It was to be determined at which biaxial strain in the (001) plane the volume per atom of Ba2TaFeO6 (P4/mmm) comes to 13.70 Å³ within 0.02 Å³. Calculations were performed with UPET at the PET-OMat-S level. Runs are available at -1.6, -0.8, 0, +0.8 and +1.6 % only.

The first run, at 0 %, gave 13.88 Å³.
A value that is too high has been obtained up to this point. Since stretching a crystal usually gives it more volume, the setting -0.8 % is selected next, and the result is 13.76 Å³.
The last step went in the right direction but not far enough. The next run was therefore made further on, at -1.6 %, and gave 13.65 Å³.
The search is ended without a suitable setting. For the neighbouring settings -1.6 % and -0.8 %, results on either side of 13.70 Å³ were obtained, and neither lies within the tolerance. The nearest result, 13.65 Å³, was given by -1.6 %. Linear interpolation between the two places the target at about -1.24 %.